The aim of this search is to find the thickness of a film with (100) faces at which the mean nearest-neighbour distance of ZnAlNO (Pca2_1) reaches 1.8594 Å, within 0.0030 Å. Each run is a MACE-MPA-0 calculation in MACE 0.3.16. Only the settings 5.5, 8.2, 11 and 13.7 Å can be computed.

The search starts at 11 Å, where the result is 1.8525 Å.

The value so far is too low, but one run gives no direction. A second run at 8.2 Å gives 1.8376 Å.

The last step went the wrong way, so the next run is at 13.7 Å, on the other side. It gives 1.8595 Å.

With this result inside the tolerance, the workflow stops, having used three runs in total.